For LiGaPb2O6 (P-31m), the thickness of a film with (10-10) faces is varied until the ionisation energy equals 6.391 eV within 0.001 eV. Each run uses PBEsol in Quantum ESPRESSO 7.5. The available settings are restricted to 4.7, 9.3, 14 and 18.7 Å.

A first calculation at 4.7 Å gives 5.948 eV. The first run used the outermost setting and gave a value that is too low. Only settings on one side remain, so the next run uses 14 Å. It gives 6.391 eV. With this result inside the tolerance of the target, the search is complete.